# Finding the share of W replaced by Nb that gives W3MoSe2S6 (single layer) the wanted film height

At which share of W replaced by Nb does the film height of W3MoSe2S6 (single layer) reach 3.280 Å, within 0.004 Å? I answer this question with GFN1-xTB calculations in tblite. For this question, I am limited to 0, 33.3, 66.7 and 100 %.

The first run, at 0 %, gives 3.269 Å.
Since I began at an extreme setting and the value was too low, every remaining candidate lies on one side of it. I therefore move to 66.7 % and obtain 3.360 Å.
The runs at 0 % and 66.7 % bracket the target. A run at 33.3 %, in between, gives 3.280 Å.
This result lies within the tolerance of the target value, so no further run is needed.